This search covers 11 crystals that contain selenium. The goal is a bulk modulus of 36 GPa, within 1 GPa. Each candidate is calculated in turn with r2SCAN+D3(BJ) in VASP. Earlier calculations give the formation energy for every candidate. They are listed here.

\begin{tabular}{lr}
\hline
candidate & formation energy (eV/atom) \\
\hline
InSe (R3m) & -0.66 \\
In2SeS (Cm) & -0.69 \\
TiSeS (P3m1) & -1.45 \\
W3SeS5 (Cm) & -0.92 \\
Sb4TeSe5 (Cm) & -0.26 \\
ZrSeS (P2/m) & -1.72 \\
Sb4Se3 (R-3m) & -0.19 \\
PtSe2 (CdI2 type) & -0.45 \\
Sb2TeSe2 (C2/m) & -0.24 \\
Sr4Se3S (Pm-3m) & -2.43 \\
ZrSe2 (P2\_1/c) & -1.49 \\
\hline
\end{tabular}

Candidates are chosen with one trend in mind. In earlier results for crystals that contain selenium, those with a higher formation energy mostly show a lower bulk modulus.

First, ZrSe2 is calculated. It gives 61 GPa. The last result is too high. A higher formation energy should help, so Sb4Se3 (-0.19 eV/atom) is calculated. It gives 36 GPa. This matches the target of 36 GPa within the tolerance. The search ends with this crystal.